# Finding the right pressure for a target volume per atom in P4S5 (P2_1/m)

Using rev-vdW-DF2 in VASP, I looked for the pressure at which the volume per atom of P4S5 (P2_1/m) equals 20.403 Å³ to within 0.100 Å³. The settings available to me were limited to 0, 1, 2 and 3 GPa.

My first run, at 3 GPa, gives 19.795 Å³. So far the value was too low. It is well established that pressure lowers the volume per atom, so the next setting to try was 2 GPa, and it gave 20.439 Å³. This falls within the tolerance, and I stopped there. Interpolated between the runs, the point of exactly 20.403 Å³ comes at about 2.06 GPa.